At which biaxial strain in the (111) plane does the volume per atom of SrTiO3 (cubic perovskite) reach 12.740 Å³, within 0.030 Å³? We answer this with RPBE calculations in SIESTA. The settings available for the runs are -1, 0, +1 and +2 %, and no others.

The search opens with a run at 0 %, which gives 12.562 Å³.

The current value is too low. From physics, stretching a crystal usually gives it more volume. That points us to +2 %, and the run gives 12.938 Å³.

A linear estimate based on the last two runs gives +0.9 %. Next is +1 %, the closest available setting, with a result of 12.746 Å³.

This meets the target of 12.740 Å³ within the tolerance. The search is complete.